# Density of states near the Fermi level of HfWO4 (Cmmm) as a function of thickness of a film with (010) faces

This part of the data set records a search for the thickness of a film with (010) faces that brings the density of states near the Fermi level of HfWO4 (Cmmm) to 0.59 states/eV per atom, to within 0.01 states/eV per atom, using calculations with r2SCAN in VASP. The settings available for runs are 3.5, 6.9, 10.4 and 13.9 Å, and each run uses exactly one of them.

A first calculation at 6.9 Å returns 0.40 states/eV per atom. The result is too low, but one run cannot show which way the setting should change, so the next calculation is done at 13.9 Å. It gives 0.59 states/eV per atom. This is within the tolerance of the target, so the search ended here after two runs.